**Search for a target ionisation energy among films with (110) faces**

Calculations with HSEsol in VASP are used to identify, among 15 films with (110) faces, a crystal with an ionisation energy of 7.2 eV, within 0.1 eV. Candidates are taken one at a time. Before these calculations, the structures had been relaxed with PBE.

The band gap of each candidate, known from earlier calculations, is listed in the following table.

| candidate | crystal structure | film | band gap (eV) |
|---|---|---|---|
| CdS(110) | zinc blende | 16.5 Å | 2.240 |
| Ge5Sn(110) | C2/m | 7.9 Å, H-capped | 1.927 |
| MgO(110) | rock salt | 9.0 Å | 3.435 |
| CsKI2(110) | – | 11 Å, K at the surface | 4.230 |
| KI(110) | CsCl type | 9.2 Å | 3.886 |
| BSb(110) | zinc blende | 9.3 Å | 0.857 |
| Li3Sb(110) | Fm-3m | 4.6 Å | 1.137 |
| BaCl2(110) | fluorite | 10.3 Å | 5.971 |
| TiPtSi(110) | half-Heusler | 10.4 Å | 0.538 |
| GeSe2(110) | I-42d | 12.9 Å | 2.331 |
| HgTe(110) | zinc blende | 11.8 Å | 0.853 |
| InSb(110) | zinc blende | 11.7 Å | 1.019 |
| Ge6As2N4O3(110) | – | 9 Å, As at the surface | 0.942 |
| InN(110) | zinc blende | 8.9 Å | 1.075 |
| AlAs(110) | zinc blende | 6.1 Å | 0.900 |

Previous results for films with (110) faces show band gap and ionisation energy rising together in most cases, those with a larger band gap having a higher ionisation energy. This was used to direct the search.

The first calculation, for CdS(110), yields an ionisation energy of 6.7 eV. The value falls short of the target. The next candidate therefore has a larger band gap: MgO(110), at 3.435 eV, which gives 5.8 eV. For MgO(110), the value departs from the target against the expected trend. This shows that other factors besides the band gap play a part. The search continues. Since the result is too low, BaCl2(110) is chosen next for its larger band gap of 5.971 eV. Its calculated value is 7.2 eV. As the result lies within the tolerance, the search ended with this crystal.